This entry searches 11 crystals of space group C2/m for a band gap of 4.52 eV, allowing a deviation of 0.10 eV. Each candidate is calculated separately with PBE in GPAW.

Listed below is the formation energy of each candidate, as found in earlier calculations.

| candidate | formation energy (eV/atom) |
|---|---|
| TiV2WO8 | -2.3877 |
| TaNbAl6 | -0.3734 |
| RbLaMn4As4 | -0.5162 |
| AlGaFe2F10 | -2.5215 |
| Al4SiO8 | -2.8418 |
| Na2LaLuS4 | -1.8331 |
| Pb8Te7Se | -0.4185 |
| AuPd2Pt12 | 0.0003 |
| HfPt2SnS8 | -0.6199 |
| Bi8Te3Se3 | -0.2121 |
| Li2As3 | -0.2744 |

Earlier results for crystals of space group C2/m show that those with a higher formation energy mostly have a smaller band gap. This guides the choice of candidates.

The first calculation concerns HfPt2SnS8, and the result is 0.57 eV.

A lower formation energy is called for, as the last value was too low. For Al4SiO8, with a formation energy of -2.8418 eV/atom, the calculation gives 4.52 eV.

The search thus ends with this crystal, whose value matches the target of 4.52 eV within the tolerance.